Which of 8 crystals that contain platinum has a minimum direct gap of 1.48 eV, within 0.04 eV? We calculate the minimum direct gap for one candidate at a time, with r2SCAN+D3(BJ) in GPAW.

The mean atomic mass of every candidate is already known. The table lists it.

```json
[
  {"candidate": "PtSn2Se5S (Cm)", "mean atomic mass (u)": 95.5},
  {"candidate": "PtO2 (CdI2 type)", "mean atomic mass (u)": 75.7},
  {"candidate": "ZrPtSn2Se8 (P2/m)", "mean atomic mass (u)": 96.3},
  {"candidate": "Pt2SnS6 (C2/m)", "mean atomic mass (u)": 77.9},
  {"candidate": "Pt4SeS7 (P3m1)", "mean atomic mass (u)": 90.3},
  {"candidate": "PtSn2S6 (C2/m)", "mean atomic mass (u)": 69.4},
  {"candidate": "Pt3SnSe8 (C2/m)", "mean atomic mass (u)": 111.3},
  {"candidate": "HfPt2S6 (P-31m)", "mean atomic mass (u)": 84.6}
]
```

Earlier results for crystals that contain platinum show that those with a higher mean atomic mass mostly have a smaller minimum direct gap. We use this to guide the choice.

Candidate one is PtO2. The calculation gives 2.32 eV. We need a lower value, so we move to a higher mean atomic mass. ZrPtSn2Se8 has 96.3 u and gives 0.63 eV. Fit a straight line to the last two results. The target sits at a mean atomic mass of about 85.9 u. HfPt2S6, with 84.6 u, is the best match left and yields 1.40 eV. We need a higher value, so we move to a lower mean atomic mass. Pt2SnS6 (C2/m) has 77.9 u and gives 1.63 eV. Compare the remaining candidates with the range from 77.9 u to 84.6 u. The results so far and the search rule put the wanted mean atomic mass inside this range. No untried candidate lies inside it. The search therefore ends without a result. Of the crystals computed, HfPt2S6 gives the closest value, 1.40 eV.